### Matching a target ionisation energy within a set of films with (11-20) faces that contain sulfur

The 13 candidates are films with (11-20) faces that contain sulfur, and the aim is an ionisation energy of 6.445 eV within 0.080 eV. Calculations use r2SCAN in VASP, one candidate per run. The candidates and their mean nearest-neighbour distance, taken from earlier calculations:

```
candidate         crystal structure   film  mean nearest-neighbour distance (Å)
KLuS2(11-20)                   R-3m  4.0 Å                               2.7074
KInS2(11-20)                   R-3m  7.9 Å                               2.6789
SnPb4TeS4(11-20)                R3m  8.5 Å                               2.7453
Cd4Te2SeS(11-20)                R3m  4.4 Å                               2.6135
PbS(11-20)                   P6_3mc  8.2 Å                               2.6798
NaCrS2(11-20)                  R-3m  7.1 Å                               2.4353
CdHgSeS(11-20)                 P3m1  8.5 Å                               2.5300
CsLuS2(11-20)                  R-3m  5.9 Å                               2.8300
MgZn4S5(11-20)                  R3m  3.9 Å                               2.2572
KYS2(11-20)                    R-3m  6.1 Å                               2.7756
CsLiS(11-20)               P6_3/mmc  6.4 Å                               2.6389
ZnHgS2(11-20)                   R3m  4.0 Å                               2.3130
Zn2TeS(11-20)                   R3m  8.1 Å                               2.3664
```

The choice was guided by earlier results for films with (11-20) faces that contain sulfur: where the mean nearest-neighbour distance is larger, the ionisation energy is mostly lower.

First candidate: Cd4Te2SeS(11-20). Result: 5.838 eV. The result is too low, so a crystal with a smaller mean nearest-neighbour distance is taken next: CdHgSeS(11-20), with 2.5300 Å. It gives 6.028 eV. A linear estimate from the last two results places the target near a mean nearest-neighbour distance of 2.3467 Å. The closest remaining candidate, Zn2TeS(11-20) at 2.3664 Å, gives 5.736 eV. Against the rule of thumb, Zn2TeS(11-20) moved the result away from the target. Clearly the mean nearest-neighbour distance is not the only factor, and the search goes on. Since the last value falls short of the target, a candidate with a smaller mean nearest-neighbour distance is chosen. MgZn4S5(11-20) (2.2572 Å) gives 6.478 eV. This crystal matches the target, so the search is stopped. Total: four runs.